Which biaxial strain in the (001) plane gives SrTi2PbO6 (P4/mmm) the minimum direct gap we want?

For SrTi2PbO6 (P4/mmm), which biaxial strain in the (001) plane gives a minimum direct gap of 3.314 eV, within 0.010 eV? I find out by running HSE06 calculations in VASP. I took crystal structures that had already been relaxed with r2SCAN. Keep in mind that the calculations cover just -3, -2, -1 and 0 %. Values in between were not computed.

At 0 %, the first result is 3.411 eV.
My first run already used a setting at one end of the range, and its value came out too high. That leaves only settings on one side, so I try -2 % next. It gives 3.220 eV.
Drawing a straight line through the last two results, I expect the target near -1.0 %. I run the closest available setting, -1 %, and get 3.320 eV.
The result lies within the tolerance, so I am done after three runs.